## Finding a target ionisation energy among films with (11-20) faces

Goal: which of 11 films with (11-20) faces has an ionisation energy of 6.300 eV, within 0.060 eV? Ionisation energy calculated one candidate at a time, with PBEsol in VASP.

The table lists the band gap for each candidate. These values come from earlier calculations.

| candidate | crystal structure | film | band gap (eV) |
|---|---|---|---|
| AlGaB2N4(11-20) | P3m1 | 4.3 Å | 1.554 |
| ZnGeN2(11-20) | R3m | 4.8 Å | 0.612 |
| Mg3ZnSe4(11-20) | R-3m | 9.6 Å | 0.724 |
| GaBN2(11-20) | P3m1 | 5.7 Å | 1.949 |
| MgCdS2(11-20) | R3m | 8.1 Å | 2.391 |
| Ga3AlN4(11-20) | P3m1 | 6.3 Å | 2.029 |
| RbAsF6(11-20) | R-3 | 7.6 Å | 5.387 |
| LiAg2BrCl2(11-20) | P3m1 | 3.8 Å | 2.603 |
| KSn2AsBr2(11-20) | P-6m2 | 8.3 Å | 0.504 |
| MgCdSe2(11-20) | R3m | 6.4 Å | 1.992 |
| Al2AsP(11-20) | R3m | 9.9 Å | 0.765 |

We pick using a trend seen before in films with (11-20) faces. Those with a larger band gap mostly have a higher ionisation energy. The trend is not assumed beyond films with (11-20) faces.

RbAsF6(11-20) first. Result: 9.468 eV.

Over target, so smaller band gap next. Candidate Ga3AlN4(11-20), band gap 2.029 eV. Result: 5.923 eV.

Linear estimate: band gap near 2.386 eV. Nearest remaining candidate is MgCdS2(11-20), at 2.391 eV. Got 6.300 eV.

That matches the target of 6.300 eV. This is the crystal we looked for.